The question here is at which biaxial strain in the (001) plane the strain normal to the plane of RuO2 (rutile) reaches -0.932 %, within 0.200 %, and we answer it with PBEsol calculations in Quantum ESPRESSO 7.5. Only the settings -2.4, -1.2, +1.2 and +2.4 % are available for runs, so the search is limited to these.

The first run, at -1.2 %, gives 0.908 %. Our current value is too high. Physics points the way here: a crystal that is stretched in a plane usually gets thinner across it. Following that, we moved to +2.4 % and obtained -1.902 %. Drawing a straight line through the last two results puts the target near +1.2 %, so we run at +1.2 %, the closest setting available, and get -0.918 %. This meets the tolerance, and the search is finished.